A crystal with an elastic constant C11 of 161 GPa, to within 7 GPa, is to be found among 10 crystals that contain aluminium. Each candidate is calculated in turn with HSE12s in the unnamed plane-wave code.

Values of the volume per atom from earlier calculations are given below for all candidates.

| candidate | volume per atom (Å³) |
|---|---|
| AlGaAu2O4 (R-3m) | 11.4 |
| Al2NiCu (Heusler) | 12.4 |
| Al2NiPt (Heusler) | 13.1 |
| Al3NiAg2 (P4/mmm) | 14.9 |
| Al4Co2RhRu (I4/mmm) | 12.0 |
| Al4Co2AgRu (I4/mmm) | 12.7 |
| AlGaCu2O4 (R-3m) | 10.3 |
| Al2NiAg (Heusler) | 13.9 |
| AlGaAg2O4 (R-3m) | 11.4 |
| Al2NiRh (Heusler) | 12.5 |

Among crystals that contain aluminium, a larger volume per atom has mostly been found together with a lower elastic constant C11 in earlier results, and the selection was guided accordingly.

1. The first candidate is Al2NiCu, and its elastic constant C11 comes out as 191 GPa.
2. With the result too high, Al2NiPt is taken next, as its volume per atom of 13.1 Å³ is larger. It gives 214 GPa.
3. Contrary to the rule of thumb, Al2NiPt lies further from the target. The volume per atom alone therefore does not decide the result, and the search goes on. A crystal with a larger volume per atom is required, as the last value is too high. Al2NiAg, whose volume per atom is 13.9 Å³, yields 161 GPa.

The target 161 GPa is thereby met, so this crystal was taken as the one looked for.